Determination of the pressure that gave KF (rock salt) the wanted mean nearest-neighbour distance

The objective was a mean nearest-neighbour distance of 2.49 Å (tolerance 0.01 Å) for KF (rock salt), adjusted through the pressure. Runs were done in Quantum ESPRESSO with PBEsol. The calculations could be set up at 0, 5, 10 and 15 GPa and at no other settings.

A first calculation at 0 GPa returned 2.65 Å. Because pressure usually brings the atoms closer together, and because the value so far was too high, the search continued with 10 GPa. This run gave 2.49 Å. That value lay within the tolerance, and the search was closed.